The band gap of Cd2GeSnO6 (R3) should reach 0.576 eV, within 0.010 eV. The biaxial strain in the (0001) plane needed for this is found by LDA calculations in CP2K. The calculations use structures relaxed with PBE. Only the settings 0, +0.8, +1.6 and +2.4 % are accessible to the calculations.

The run at 0 % comes first and gives 0.855 eV. With the value of the first run too high at the extreme setting, the search can proceed in one direction only. It continues with +1.6 %, giving 0.682 eV. A straight line through the last two runs reaches the target at about +2.58 %. The nearest available setting, +2.4 %, gives 0.581 eV. The result is within tolerance, which ends the search after three runs.